The question is at what biaxial strain in the (001) plane the mean nearest-neighbour distance of SnPb2TeS2 (Immm) equals 2.9160 Å, give or take 0.0030 Å. Each run is a PBEsol calculation in GPAW. The choice is limited to -4.5, -3, -1.5 and 0 %. Settings in between can't be run.

We start at 0 % and get 2.9393 Å. The value so far is too high. Since stretching a crystal usually moves its atoms apart, the next setting to try is -1.5 %. It gives 2.9241 Å. A straight line through the last two runs reaches the target at about -2.3 %. The nearest available setting is -3 %, which gives 2.9106 Å. The search ends without a match. The target of 2.9160 Å falls between the results for -3 % and -1.5 %, two neighbouring settings, and neither result is close enough. -3 % comes nearest with 2.9106 Å. Interpolating linearly puts the target at about -2.4 %.